The effective electron mass of Si2GeSn3N8 (Pm) is to be brought to 0.25 mₑ, within 0.01 mₑ, by adjusting the share of Sn replaced by Hf. All runs use PBEsol in SIESTA 5.4.2. Results can be obtained at 0, 33.3, 66.7 and 100 %. Intermediate or additional settings are not available.

At 33.3 %, the initial calculation yields 0.29 mₑ. This is too high. As a single run does not show which direction to take, a second run is made at 100 %. It gives 0.41 mₑ. From the last two runs, a linear estimate puts the target at approximately 11 %. The nearest setting that can be used is 0 %, which gives 0.24 mₑ. The value is sufficiently close to the target of 0.25 mₑ, and the search is complete after three runs.